In this example, the question is at which strain along [001] under uniaxial stress the density of Ge2Sn2Te3Se (Cm) reaches 5.99 g/cm³, within 0.01 g/cm³. To answer it, we run calculations with PBE in GPAW 26.7.0. For this question, the allowed settings are -3, -2, -1 and 0 %. A run at any other setting is not possible.

Our first try is at -3 %, and it gives 6.04 g/cm³.

So far the value is too high. Since stretching a crystal usually lowers its density, the next setting should lie on the side this points to, so we try -1 %. It gives 5.99 g/cm³. That is within the tolerance of the target, so the search is finished.